We search 14 crystals of the CsCl type for a density of 16.894 g/cm³ within 0.300 g/cm³, running PET-OMAD-S in UPET for one candidate after another.

Known values of the mean atomic mass for the candidates:

| candidate | mean atomic mass (u) |
|---|---|
| TiFe | 51.86 |
| ZrZn | 78.30 |
| TaNb | 136.93 |
| SrMg | 55.96 |
| CsBr | 106.41 |
| MgAg | 66.09 |
| TiNi | 53.28 |
| WSi | 105.96 |
| GaRu | 85.40 |
| ScPt | 120.02 |
| TiZn | 56.62 |
| YNb | 90.91 |
| AlAu | 111.98 |
| LuIr | 183.59 |

For crystals of the CsCl type, earlier results link a higher mean atomic mass to a higher density in most cases. This trend guides which candidate is tried next.

We start with TiZn. Its density comes out as 6.320 g/cm³. The value falls short. TaNb, with a higher mean atomic mass of 136.93 u, is tried next and gives 12.914 g/cm³. Too low. The next candidate, LuIr, has a higher mean atomic mass of 183.59 u and gives 16.705 g/cm³. With this result, the sought crystal is found and the search is complete.